### Tuning the mean nearest-neighbour distance of MgZn2O3 (Cm) by biaxial strain in the (100) plane

Calculations with SevenNet-0 in SevenNet 0.13.0 were used to locate the biaxial strain in the (100) plane at which the mean nearest-neighbour distance of MgZn2O3 (Cm) came to 1.994 Å, within 0.001 Å. Only the settings -1.2, 0, +1.2 and +2.4 % were available for the calculations.

The first run, at +1.2 %, gave 2.002 Å.

It is known that stretching a crystal usually moves its atoms apart. As the current value was too high, 0 % was tried next and yielded 1.994 Å.

The result was accordingly accepted as matching the target of 1.994 Å, and the search was stopped.